The aim is to find the biaxial strain in the (010) plane at which BN (Fmm2) has a minimum direct gap of 5.405 eV, to within 0.020 eV. Calculations use HSE03 in VASP 6.6.1. All crystals entered the calculations in structures previously relaxed with rev-vdW-DF2. Calculations can be done at 0, +1.5, +3 and +4.5 % only, which sets the resolution of the answer.

We start at 0 % and obtain 5.643 eV. Run one was made at the edge of the available settings. Its value was too high, which leaves settings on one side only. Setting +1.5 % comes next and gives 5.526 eV.

A linear estimate from the last two runs puts the target near +3.1 %. We run at +3 %, the closest available setting, and obtain 5.409 eV. That meets the target of 5.405 eV within the tolerance. The search ends after three runs.